Here 12 crystals that contain selenium are screened for a minimum direct gap of 0.4 eV, within 0.1 eV. The minimum direct gap of each candidate is computed separately with PBE in FLEUR MaX-R8.1. The structures were not relaxed at the level used here. They were relaxed beforehand with PBEsol.

The candidates and their known mean atomic masses are listed below.

| candidate | structure | mean atomic mass (u) |
|---|---|---|
| Sr3GeSe4 | Pm-3m | 81 |
| AlTlSe2 | I4/mcm | 97 |
| GeSe2 | I-42d | 77 |
| ScZn2Se3F | P-6m2 | 62 |
| LiSbSe2 | R-3m | 72 |
| Cd4Te2SeS | Pm | 102 |
| MgCdSe2 | R-3m | 74 |
| La2HSe2I | Pmm2 | 94 |
| CdPbSeS | P3m1 | 108 |
| Zn4SeS3 | P-43m | 55 |
| MgZn2SeS2 | P3m1 | 50 |
| Pb2TeSe | R-3m | 155 |

Earlier results for crystals that contain selenium show that those with a higher mean atomic mass mostly have a smaller minimum direct gap. This guides the choice of candidates.

The search starts with CdPbSeS, which gives 1.6 eV. Since the result lies above the target, a crystal with a higher mean atomic mass is taken next: Pb2TeSe, at 155 u, which gives 0.5 eV. This crystal is therefore the one that was sought.